Using VASP with PBEsol, we search for the biaxial strain in the (11-20) plane at which CdSnO3 (R32) has an in-plane stress of -3.22 GPa, to within 0.30 GPa. Runs can be done at -1.6, -0.8, +0.8 and +1.6 %, but not at any setting in between or beyond.

The first run, at +1.6 %, gives 2.92 GPa. The current result is too high. Given that more stretching needs more tensile stress, the setting -0.8 % is the sensible next step, and it yields -1.58 GPa. From a straight line through the two latest results, the target should be reached at about -1.67 %. Running at -1.6 %, the nearest option, gives -3.27 GPa. This result is close enough, so no further runs are needed.